Using PBEsol in VASP, we search for the share of Bi replaced by As that brings the transverse speed of sound of Mg3Bi2 (C2/m) to 1.91 km/s, accepting any result within 0.06 km/s. The available settings are 0, 50, 75 and 100 %, and any answer must come from this list.

At 100 %, the starting point, the result is 2.72 km/s.

The first run already used the setting at the end of the range, and its value came out too high. Only settings on one side remain, so the next run used 50 %, which gave 1.95 km/s. The value is within the tolerance, and we stopped the search at this point, after two runs in total.